At what biaxial strain in the (100) plane is the density of Nb2CN (Pmm2) equal to 7.60 g/cm³, within 0.03 g/cm³? r2SCAN calculations in the unnamed code give the answer. The search is limited to -2, -1, 0, +1 and +2 %, as runs at other settings are not possible.

The first run, at +1 %, gives 7.73 g/cm³.
The current value is too high. It is known that stretching a crystal usually lowers its density. This points to +2 %, and the run there gives 7.60 g/cm³.
This meets the target of 7.60 g/cm³ within the tolerance, and the search ends after two runs.